The question is which of 11 crystals of three elements reaches a longitudinal speed of sound of 6.272 km/s, with a tolerance of 0.100 km/s. Candidates are calculated individually with SevenNet-0 in SevenNet 0.13.0.

The following values of the volume per atom come from earlier calculations on the candidates.

| candidate | structure | volume per atom (Å³) |
|---|---|---|
| Th8CdCu3 | P422 | 26.7 |
| Ni2PdPt | Pmmm | 13.3 |
| NaCu3O2 | R-3m | 14.7 |
| Zr3HfMn8 | P3m1 | 14.4 |
| AlCuIr | P3m1 | 13.5 |
| Nb3VC4 | Pm-3m | 11.0 |
| CaCu2Se2 | P-3m1 | 19.9 |
| Ti2GeO6 | C2 | 18.4 |
| ThOs2Ge2 | I4/mmm | 18.7 |
| Al3Sb2As | P3m1 | 27.8 |
| RuPbO3 | cubic perovskite | 12.8 |

The candidates are crystals of three elements. For such crystals of three elements, earlier results link a larger volume per atom with a lower longitudinal speed of sound in most cases. The choice relies on this link. The search starts with CaCu2Se2, which gives 3.789 km/s. The value falls short of the target, so the search moves to a smaller volume per atom. Nb3VC4, at 11.0 Å³, gives 8.231 km/s. Joining the two most recent results by a straight line indicates a volume per atom of about 14.9 Å³. Among those left, NaCu3O2 (14.7 Å³) lies nearest and gives 3.991 km/s. On a linear estimate, the target corresponds to a volume per atom of about 12.7 Å³. Among the candidates not yet tried, RuPbO3 is closest with 12.8 Å³. Its result is 4.588 km/s. No remaining candidate has a volume per atom between 11.0 Å³ and 12.8 Å³, which is where the results and the search rule place the wanted crystal. The search therefore ends without a match after four runs. Of the crystals computed, RuPbO3 came closest, with 4.588 km/s.